The aim was to find which of 11 crystals that contain calcium has a band gap of 1.66 eV, within 0.20 eV. Candidates were calculated one after another using r2SCAN in the unnamed plane-wave code.

Previous calculations give the formation energy of all candidates. They are summarised in the table that follows.

| candidate | structure | formation energy (eV/atom) |
|---|---|---|
| CaPb3F8 | Pm-3m | -2.969 |
| Ca6SiBiN2 | Fm-3m | -0.976 |
| CaLaRu2O6 | Fm-3m | -2.096 |
| Ca3GeSe4 | Pmmm | -1.743 |
| CaFe2P2 | I4/mmm | -0.733 |
| SrCaSb | I4/mmm | -1.121 |
| CsCa2Nb3O10 | P4/mmm | -3.023 |
| Ca3V2O8 | C2/m | -3.078 |
| CaPt2P2 | I4/mmm | -0.829 |
| Ca2AlRuO6 | Fm-3m | -2.560 |
| Ca2TaN3 | C2/m | -1.452 |

Among crystals that contain calcium, a higher formation energy mostly goes with a smaller band gap, according to earlier results. We use this to guide the search.

1. For the first candidate, CsCa2Nb3O10, the band gap came out as 2.08 eV.
2. Since the value was above the target, we chose a crystal with a higher formation energy. The choice was CaPb3F8, at -2.969 eV/atom, which gave 4.82 eV.
3. Contrary to the rule of thumb, CaPb3F8 moved the result away from the target. Factors other than the formation energy must also play a part. To lower the result, the next candidate needed a higher formation energy. SrCaSb, with -1.121 eV/atom, gave 0.36 eV.
4. Drawing a straight line through the last two results gives a formation energy of about -1.660 eV/atom for the target. We chose Ca3GeSe4, at -1.743 eV/atom, and obtained 1.56 eV.

It is therefore the crystal that was looked for. The search required four runs.